Tuning the Poisson's ratio of GaN (zinc blende) through the share of Ga replaced by Al

This page records a search for the share of Ga replaced by Al that gives GaN (zinc blende) a Poisson's ratio of 0.2531, within 0.0010. All runs were made with r2SCAN in VASP. Runs can be performed at the following settings only: 0, 25, 50, 75 and 100 %.

A first run at 0 % gives 0.2611. Too high a value was returned by the first run, made at an extreme setting. This left settings on a single side, of which 25 % was taken next. It gave 0.2585.

Linear estimation from the last two runs points to about 77 %, so 75 % is used as the nearest setting. This yields 0.2490. The last two runs are joined by a straight line, which meets the target at about 53 %. The nearest setting, 50 %, gives 0.2537. The target of 0.2531 is reached within the tolerance. No further settings were tried.

All runs described above are listed in the table below, in the order in which they were carried out.

```
share replaced (%)  Poisson's ratio
0                            0.2611
25                           0.2585
75                           0.2490
50                           0.2537
```